The task is to find, among 15 crystals that contain cadmium, a crystal with a formation energy of -0.70 eV/atom, within 0.07 eV/atom. We calculate the formation energy for one candidate after another, with r2SCAN in VASP. The table below summarizes the mean nearest-neighbour distance of each candidate, taken from earlier calculations.

```
candidate     structure  mean nearest-neighbour distance (Å)
Mg2ZnCd2O5           Cm                                 2.01
CdAg2HgAs2S6         P1                                 2.35
Zn5Cd3O8             Pm                                 2.00
MgCdSe2           P-6m2                                 2.63
Zn2Cd2TeSe2S       Pmm2                                 2.50
VCd2SbAs4          Pmm2                                 2.50
ZnCd3O4            Pmmm                                 2.26
ZnCd3O4           P-43m                                 2.07
Cd2GeSn2O8         C2/m                                 1.99
Cd2AgSn           F-43m                                 3.07
CdSnPbTe3          P3m1                                 3.13
Al2Cd            I4/mmm                                 2.85
Cd2Ge2Te2SeS       Pmm2                                 2.67
NaCdP            P6_3mc                                 2.66
Cd5PbSe3S3           Cm                                 2.59
```

Among crystals that contain cadmium, a larger mean nearest-neighbour distance has mostly gone together with a higher formation energy in earlier results. This helps us decide which candidate to try next. For Cd2GeSn2O8, the first crystal we calculate, the formation energy is -1.57 eV/atom. This is too low, so we turn to a crystal with a larger mean nearest-neighbour distance: Zn2Cd2TeSe2S, whose mean nearest-neighbour distance is 2.50 Å. It gives -0.72 eV/atom. Since this falls within the tolerance, this crystal is the answer, found after two runs.